Share of Ca replaced by Sr as a means of setting the lattice parameter a of CaS (rock salt)

The aim is to find the share of Ca replaced by Sr at which CaS (rock salt) has a lattice parameter a of 5.7221 Å, to within 0.0200 Å. Calculations were carried out with PBEsol in VASP. The available settings are limited to 0, 25, 50, 75 and 100 %.

The value obtained at 50 %, the starting point, is 5.8232 Å. The result lies too high, and one run alone does not indicate the direction of change. A second calculation at 25 % yields 5.7352 Å. The result is within the tolerance, so no further runs are needed. The search required two runs in total.